# Finding the right density among crystals that contain nitrogen

Among 9 crystals that contain nitrogen, is there one whose density comes to 7.638 g/cm³, within 0.300 g/cm³? The density of each candidate is worked out in turn, using PET-MAD-S 1.6 in UPET 0.3.1. The candidates and their known values of mean atomic mass are these:

```
candidate         mean atomic mass (u)
ZrHfTiRuN4 (Pm)                   59.3
TiNb3N4 (Pm-3m)                   47.8
Zr3N4 (I-43d)                     47.1
Ga3As2N (Cmc2_1)                  62.2
TiGeN2O (Cm)                      32.9
MgZnSiSnN4 (I-4)                  36.6
Pt2AsN3 (P2_1)                    84.5
WMo2N3 (Cm)                       69.6
GaInC3N6 (R3c)                    27.7
```

Previous results for crystals that contain nitrogen suggest a useful rule: where the mean atomic mass is higher, the density is mostly higher too. The search makes use of this. The first candidate is GaInC3N6, with a density of 3.672 g/cm³. To bring the value up, the next choice has a higher mean atomic mass: TiNb3N4, at 47.8 u, giving 7.562 g/cm³. That settles it: this is the crystal that meets the target of 7.638 g/cm³.